**Finding the share of As replaced by P at which AlGa3SbAs3 (Pmm2) reaches a target maximum zone-centre vibration frequency**

We sought the share of As replaced by P at which the maximum zone-centre vibration frequency of AlGa3SbAs3 (Pmm2) reaches 418.57 cm⁻¹, within 3.00 cm⁻¹, using PBEsol calculations in the unnamed code. Runs can be carried out only at 0, 33.3, 66.7 and 100 %, with no intermediate settings.

A first calculation at 66.7 % gives a value of 397.79 cm⁻¹. Being too low, this value called for a second run to establish the direction, and at 100 % we find 419.82 cm⁻¹. This value is within the tolerance, so the search ends after two runs.